# Screening sheets that contain phosphorus for a given minimum direct gap

Which of 11 sheets that contain phosphorus has a minimum direct gap of 0.9 eV, within 0.1 eV? To answer this, the minimum direct gap is computed with PBE+D3(BJ), using VASP, for one candidate at a time.

Earlier calculations give the mean nearest-neighbour distance of each candidate, as listed in the following table.

```
candidate          form  mean nearest-neighbour distance (Å)
AgBiP2Se6  single layer                                2.337
SbAsP2     single layer                                2.424
Cd2SbPS6       2 layers                                2.301
SnP2S6         2 layers                                2.095
AsPTeSe2       2 layers                                2.512
SbP        single layer                                2.458
Ti2AsPCl2      2 layers                                2.451
WPBr       single layer                                2.513
PtPBr          2 layers                                2.479
AsPO4          3 layers                                1.594
ScNbP2Br2      3 layers                                2.511
```

Among sheets that contain phosphorus, a larger mean nearest-neighbour distance has mostly gone with a smaller minimum direct gap in earlier results, and the search makes use of this. The first candidate is PtPBr, whose minimum direct gap comes out as 1.7 eV. This is too high, so the next candidate should have a larger mean nearest-neighbour distance: WPBr, with 2.513 Å. It gives 0.4 eV. The result lies below the target, so the search turns to ScNbP2Br2, whose mean nearest-neighbour distance of 2.511 Å is smaller. Its calculated value is 0.9 eV. That result is within the tolerance, so this is the crystal that was sought.